At which biaxial strain in the (0001) plane does the volume per atom of MoSeS (P3m1) reach 18.663 Å³, within 0.030 Å³? We answer this with calculations using PBE+D3(BJ) in VASP 6.6.1. Runs are available at -0.75, 0, +0.75 and +1.5 % and at no other settings.

The first run, at 0 %, gives 18.452 Å³. Our current value is too low. Because stretching a crystal usually gives it more volume, the next run uses +1.5 %, and the result is 18.906 Å³. From a linear estimate through the last two runs we get about +0.70 %, so we run at the nearest available setting, +0.75 %. It gives 18.678 Å³. This is within the tolerance of the target, so the search ends here after three runs.